The task is to find, among 11 crystals of three elements, a crystal with a maximum zone-centre phonon frequency without LO shift of 593.91 cm⁻¹, within 20.00 cm⁻¹. The maximum zone-centre phonon frequency without LO shift is computed for one candidate after another, using PBEsol in the unnamed plane-wave code. Before starting, we collect the mean nearest-neighbour distance of each candidate. These results come from earlier calculations and appear in the table below.

```
candidate          mean nearest-neighbour distance (Å)
NaPN2 (I-42d)                                   1.8333
La2Al3In (Pmm2)                                 2.8791
Ni2AgSi (Heusler)                               2.5090
Cu2SnTe3 (Imm2)                                 2.5850
TiTa2Al9 (Fmmm)                                 2.6928
CuAgRu (P3m1)                                   2.6142
Sn2As2O7 (Fd-3m)                                2.0886
ZrHfN2 (P6_3/mmc)                               2.2426
FeRu2Sn (Heusler)                               2.6623
Ca4Bi2O (I4/mmm)                                2.6839
AuSnSb (P2_13)                                  2.7496
```

We can use a trend found in earlier results for crystals of three elements. In these crystals, the maximum zone-centre phonon frequency without LO shift is mostly lower where the mean nearest-neighbour distance is larger. That guides our choice. The first candidate is NaPN2. Its maximum zone-centre phonon frequency without LO shift comes out as 1082.33 cm⁻¹. This is too high. So we choose a crystal with a larger mean nearest-neighbour distance: Ni2AgSi, with 2.5090 Å. It gives 248.42 cm⁻¹. We draw a straight line through the last two results. It reaches the target near a mean nearest-neighbour distance of 2.2291 Å. The closest candidate left is ZrHfN2 (2.2426 Å), which gives 588.45 cm⁻¹. The tolerance is met. We have found the crystal after three runs.